Finding the pressure that gives Al2Pt (antifluorite) a target volume per atom

At which pressure does the volume per atom of Al2Pt (antifluorite) come to 16.733 Å³, within 0.030 Å³? We answer this with PBEsol calculations in the unnamed code. Runs are available at 0, 1.5, 3 and 4.5 GPa and at no other setting.

Our first run uses 0 GPa and returns 17.088 Å³. With the value too high, the study turns to the side that the physics favours, because pressure lowers the volume per atom. It runs 3 GPa and obtains 16.738 Å³. With this the search reaches 16.733 Å³ within the tolerance and stops.